The search covers 10 crystals of space group P6_3/mmc and looks for a Debye temperature of 334 K ± 10 K. Each candidate gets its own PET-OMat-S calculation in UPET.

The table lists the volume per atom of every candidate, taken from earlier calculations.

| candidate | volume per atom (Å³) |
|---|---|
| Zr2TaC | 17.2 |
| TiAs | 17.5 |
| ScInCu | 19.0 |
| LiTi2 | 16.3 |
| Zr2NbC | 17.4 |
| Zr4AlN3 | 14.3 |
| Zr2AgC | 17.4 |
| Ti4CrN3 | 11.1 |
| Hf4AlN3 | 13.8 |
| ScTl3C3 | 17.4 |

Among crystals of space group P6_3/mmc, earlier results show that a larger volume per atom mostly goes with a lower Debye temperature. This guides the choice.

The first candidate is Zr4AlN3, with a Debye temperature of 565 K. That is too high, so the next candidate has a larger volume per atom: ScInCu, at 19.0 Å³. It gives 301 K. By a straight line through the last two results, the target lies near a volume per atom of 18.4 Å³. Closest among those left is TiAs with 17.5 Å³, and it gives 437 K. No candidate is left to try in the range that matters. The rule guiding the search, together with the results so far, puts the volume per atom of the wanted crystal between 17.5 Å³ and 19.0 Å³. The closest value so far is 301 K, for ScInCu. The search ends here.